The volume per atom of crystals of space group Pmm2 and the choice of a suitable crystal

Among 12 crystals of space group Pmm2, one is sought whose volume per atom equals 14.80 Å³ within 0.60 Å³. The candidates are calculated one after the other with PBEsol in VASP 6.6.1. Already known for all candidates is the mean atomic mass, listed in the table below.

| candidate | mean atomic mass (u) |
|---|---|
| Ba2ScTaO6 | 59.7 |
| ZrNiSi2 | 51.5 |
| Zn3CdO4 | 46.6 |
| Mg3Zn5Te8 | 88.8 |
| CaS3 | 34.1 |
| BaSrHf2O6 | 67.8 |
| Ag3Hg3Sn2 | 145.3 |
| YScAlInN4 | 41.5 |
| Al3Ga3As2P4 | 47.0 |
| Ba2TiRuO6 | 52.0 |
| InNi3Cu3Sn | 75.0 |
| Cd3BiP | 115.4 |

Earlier results for crystals of space group Pmm2 show that those with a higher mean atomic mass mostly have a larger volume per atom. This guides the choice of candidates.

Starting with YScAlInN4, the calculated volume per atom is 11.65 Å³.

Since the value is too low, a candidate with a higher mean atomic mass is chosen, namely Ba2ScTaO6 (59.7 u). The calculation gives 13.82 Å³.

A straight line through the last two results puts the target at a mean atomic mass of about 67.9 u. Of the crystals left, BaSrHf2O6 comes nearest, with 67.8 u. It gives 14.04 Å³.

The last two results, joined by a straight line, point to a mean atomic mass of about 95.8 u. The nearest candidate left is Mg3Zn5Te8 (88.8 u), which gives 29.93 Å³.

The last two results suggest, by a linear estimate, a mean atomic mass of about 68.8 u. InNi3Cu3Sn is closest among those left, at 75.0 u. It yields 14.52 Å³.

InNi3Cu3Sn meets the target with 14.52 Å³, after five runs in total.